# Matching a target elastic constant C44 among crystals that contain aluminium

The search looked for an elastic constant C44 of 40 GPa, within 4 GPa, among 12 crystals that contain aluminium. Each candidate was calculated in turn in UPET at the PET-OMat-S level.

The formation energy of each candidate, known from earlier calculations, was as follows.

```
candidate    structure  formation energy (eV/atom)
Al3Cu2Ir        P4/mmm                       -0.44
GaAl3N4          P-43m                       -1.21
AlGa2SbP2        I-4m2                       -0.34
AlGaIn2Sb4         R3m                       -0.11
NbCrAlC         P6_3mc                       -0.31
Ti5Al10Mo         P4mm                       -0.39
Ti3Al2Mo         P-3m1                       -0.36
Al3As2P          I-4m2                       -0.52
Al4CoCu2Ir        P4mm                       -0.49
Al3CuAs2Te2      P-4m2                       -0.40
Zr3Al2W3C4       P-3m1                       -0.43
Al6CoCu2         P-3m1                       -0.23
```

Among crystals that contain aluminium, a higher formation energy had mostly gone with a lower elastic constant C44 in earlier results. The choice was guided by this.

The search began with AlGa2SbP2, which gave 47 GPa. Too high. The search moved to a higher formation energy and chose NbCrAlC, at -0.31 eV/atom, which gave 123 GPa. The value for NbCrAlC ran against the rule of thumb. The formation energy was therefore not the only factor. To bring the value down, AlGaIn2Sb4 was calculated next, its formation energy being -0.11 eV/atom and thus higher. The result was 19 GPa. The straight line through the last two points reached the target at a formation energy near -0.15 eV/atom. The next candidate was therefore Al6CoCu2, whose formation energy is -0.23 eV/atom. It gave 40 GPa. The search ended here, since this was the crystal that had been sought.